**Which of the crystals that contain carbon has the effective hole mass we want**

You wanted to know which of the 13 crystals that contain carbon has an effective hole mass of 4.088 mₑ, within 0.100 mₑ. Since the effective hole mass has to be calculated for one candidate at a time, I ran them one after another with HSE06+D3 in VASP. The following table gives the minimum direct gap of all the candidates, as found in earlier calculations.

| candidate | minimum direct gap (eV) |
|---|---|
| PTeH2C8F3 (P-1) | 1.797 |
| CSO (R3m) | 6.372 |
| Te2C (Pnma) | 1.843 |
| TeH6C8 (P2_1) | 2.777 |
| CS14 (R-3m) | 3.776 |
| CS2 (Pbcn) | 4.105 |
| PH2SeC8F3 (P-1) | 2.273 |
| H4SeCN2 (P-42_1m) | 4.699 |
| H4CN2O (P-42_1m) | 6.692 |
| CO2 (Pnma) | 8.440 |
| H15C14SO (P-1) | 1.662 |
| AgCN (P6mm) | 4.227 |
| CO2 (Cmce) | 8.759 |

Earlier results for crystals that contain carbon show that those with a larger minimum direct gap mostly have a larger effective hole mass, and I used this to guide the choice.

1. My first choice was CS14, and its effective hole mass turned out to be 2.894 mₑ.
2. This was too low, which called for a larger minimum direct gap. I chose CSO at 6.372 eV, and the result was 4.116 mₑ.

That makes this crystal the one being looked for, and the search stops here.